## InAgS2 (R-3m): matching a target lattice parameter c by varying the pressure

We searched for the pressure that gave InAgS2 (R-3m) a lattice parameter c of 18.743 Å, within 0.050 Å. The calculations used PBEsol in the unnamed code. Runs were possible only at 0, 4, 8 and 16 GPa.

A first run at 16 GPa came out at 17.776 Å. The current value was too low. The next step followed from the fact that pressure usually shortens the lattice parameters. We chose 8 GPa. It gave 18.185 Å. Fitting a straight line to the last two points gave about -2.9 GPa. At 0 GPa, the nearest available setting, the value was 18.768 Å. That fell within the tolerance. No further run was needed.